Selection of a crystal by band gap from crystals of three elements

The aim is to find which of 11 crystals of three elements has a band gap of 5.3 eV, within 0.2 eV. The band gap is calculated with HSE06@PBE in GPAW 26.7.0, one candidate at a time. The underlying structures come from a prior relaxation with r2SCAN. The table lists the known mean atomic mass of every candidate.

| candidate | structure | mean atomic mass (u) |
|---|---|---|
| Ca2NCl | R-3m | 32.40 |
| Zn3SeS2 | Imm2 | 56.54 |
| SiGeO4 | P2_1/c | 27.45 |
| Si3CO8 | Fmm2 | 18.69 |
| NaMgF3 | Pnma | 20.86 |
| NaNbN2 | R-3m | 35.98 |
| CaLiP | P-62m | 26.00 |
| CaSeO4 | Cmcm | 30.51 |
| HfWO5 | Pmc2_1 | 63.19 |
| CaZrO3 | P4mm | 35.86 |
| LiZnSb | P6_3mc | 64.69 |

The choice is guided by earlier results for crystals of three elements: where the mean atomic mass is higher, the band gap is mostly smaller.

The band gap of CaSeO4, the first candidate, comes out as 6.0 eV.

The value is above the target. A candidate with a higher mean atomic mass, CaZrO3 at 35.86 u, gives 5.2 eV.

This crystal satisfies the target within tolerance and is the one sought.